# Identification of a crystal with a prescribed substitution energy among arsenic-doped crystals that contain carbon

Which of 10 arsenic-doped crystals that contain carbon has a substitution energy of -1.0 eV, to within 0.1 eV, is determined by calculating one candidate after another with PET-OMat-S in UPET. Earlier calculations provide the distance to the site's neighbours of every candidate, as summarised in the table below.

\begin{tabular}{lrrr}
\hline
candidate & crystal structure & defect & mean distance to neighbours (Å) \\
\hline
ZrSiC2 & P3m1 & As-doped, cell of 36 atoms & 2.4566 \\
Si6Ge5C & P3m1 & As-doped, cell of 36 atoms & 2.4272 \\
Si3Ge2Sn2C3 & P3m1 & As-doped, cell of 30 atoms & 2.0669 \\
TiSiC2 & Cm & As-doped, cell of 40 atoms & 2.3222 \\
Si7C & R3 & As-doped, cell of 32 atoms & 2.4595 \\
Si4PbC5 & P3m1 & As-doped, cell of 30 atoms & 2.2764 \\
HfSiC2 & P3m1 & As-doped, cell of 32 atoms & 2.2324 \\
C & diamond & As-doped, +0.5\% biaxial strain in the (111) plane, cell of 32 atoms & 1.7819 \\
Al2CS & R3m & As-doped, −2\% biaxial strain in the (0001) plane, cell of 28 atoms & 2.3573 \\
SnGeSiC & P3m1 & As-doped, cell of 36 atoms & 2.1158 \\
\hline
\end{tabular}

Earlier results for arsenic-doped crystals that contain carbon show that those with a larger distance to the site's neighbours mostly have a lower substitution energy. This was used to guide the choice of candidates. The calculation for As-doped Si6Ge5C, chosen as the first candidate, gives 0.2 eV. As the value exceeds the target, a candidate with a larger distance to the site's neighbours is chosen, namely As-doped Si7C (2.4595 Å), which yields -1.0 eV. This is within the tolerance of the target, -1.0 eV, and this crystal is therefore identified as the one sought. The search ended after two runs.